The goal is a lattice parameter a of 5.5517 Å for FeTe2 (Pa-3), with a tolerance of 0.0400 Å, and the setting we vary is the share of Te replaced by S. Each run is a PBE calculation in GPAW. The set of possible runs is limited to 0, 12.5, 62.5, 87.5 and 100 %.

At 0 %, the first calculation comes out at 6.2664 Å.

So the opening run was at the edge of the range, and it gave too high a value. There is no room to go further out, which means every remaining candidate is on one side. We take 12.5 % next and get 6.1802 Å.

We're closer but still short of the target, so we go on to 62.5 %. That gives 5.7613 Å.

Using a straight line through the two latest runs, we'd expect the target at about 88 %. We run the nearest setting, 87.5 %, and get 5.5453 Å.

That meets the target of 5.5517 Å within the tolerance. The search took four runs in total.